Goal: among 11 point defects in crystals that contain selenium, find one with a change in volume per atom of -1.7 % within 0.1 %. The change in volume per atom is computed with SevenNet-l3i5+D3(BJ) in SevenNet for one candidate after another.

From earlier calculations I already have the distance to the site's neighbours of every candidate. They are listed here.

| candidate | crystal structure | defect | mean distance to neighbours (Å) |
|---|---|---|---|
| CsPt2Se3 | R-3m | As-doped, cell of 24 atoms | 2.442 |
| ZrHfSeS3 | P3m1 | Bi-doped, cell of 24 atoms | 3.021 |
| In4Se3S | P3m1 | 16.7% Br | 2.929 |
| Ga3InSeS3 | P3m1 | I-doped, cell of 32 atoms | 2.750 |
| TiSnSeS3 | P3m1 | V-doped, cell of 24 atoms | 2.409 |
| Al2Ga5InSe8 | P3m1 | 4.17% Cl | 2.613 |
| Ga3InTeSe3 | P3m1 | Br-doped, −0.75% biaxial strain in the (0001) plane, cell of 32 atoms | 2.674 |
| Sn3Se4S2 | P-3m1 | 25% P | 2.501 |
| Al4TeSe2S | P3m1 | Bi-doped, cell of 32 atoms | 2.728 |
| Zr2Hf3Se7S3 | P3m1 | Br-doped, cell of 45 atoms | 2.817 |
| GaCuSe2 | I-42d | Mo-doped, cell of 32 atoms | 2.391 |

For point defects in crystals that contain selenium, earlier results link a larger distance to the site's neighbours to a larger change in volume per atom in most cases. That guided which candidate I took.

The first candidate is Br-doped Zr2Hf3Se7S3, with a change in volume per atom of 0.8 %.

That is too high, so the next candidate should have a smaller distance to the site's neighbours. I chose Sn3Se4S2 with 25% P, whose distance to the site's neighbours is 2.501 Å. It gives -1.7 %.

That is within tolerance of the target, so this is the crystal the search was for.